# Which of the crystals of space group P3m1 that contain selenium has the wanted minimum direct gap

Among 8 crystals of space group P3m1 that contain selenium, I looked for one with a minimum direct gap of 1.33 eV to within 0.05 eV, running LDA in GPAW 26.7.0 on one candidate after the other. Earlier calculations already provide the volume per atom of all candidates:

| candidate | volume per atom (Å³) |
|---|---|
| Zn2CdSe3 | 23.23 |
| WMoSe2S2 | 18.15 |
| Ge2SnTe2Se | 25.46 |
| MgZnSe2 | 23.34 |
| MgHgSe2 | 26.65 |
| MgCdSe2 | 26.14 |
| MgCd2Se3 | 26.41 |
| W2TeSe2S | 19.77 |

The choice follows a trend seen in earlier results for crystals of space group P3m1 that contain selenium: those with a larger volume per atom mostly have a smaller minimum direct gap.

The search begins with Ge2SnTe2Se, which gives 0.31 eV. Since the value falls short, a candidate with a smaller volume per atom comes next. That is W2TeSe2S (19.77 Å³), which gives 0.98 eV. That is too low, so the next pick has a smaller volume per atom: WMoSe2S2, with 18.15 Å³. It gives 1.51 eV. No hit this time. The computed values point to a volume per atom between 18.15 Å³ and 19.77 Å³ for the crystal we are after, and no remaining candidate sits in that range. WMoSe2S2 came closest with 1.51 eV.